Tuning the mean nearest-neighbour distance of Sr2TiSnO6 (I4/m) by strain along [001] under uniaxial stress

The question is which strain along [001] under uniaxial stress brings the mean nearest-neighbour distance of Sr2TiSnO6 (I4/m) to 2.095 Å, with a tolerance of 0.001 Å. It is answered with PET-MAD-S 1.6 calculations in UPET. No runs can be made at settings other than -0.75, 0, +0.75 and +1.5 %.

Starting at 0 %, the result is 2.099 Å. The next run uses -0.75 % and gives 2.095 Å. It was chosen because the value so far is too high and stretching a crystal usually moves its atoms apart. This meets the target within the tolerance. The search ends after two runs.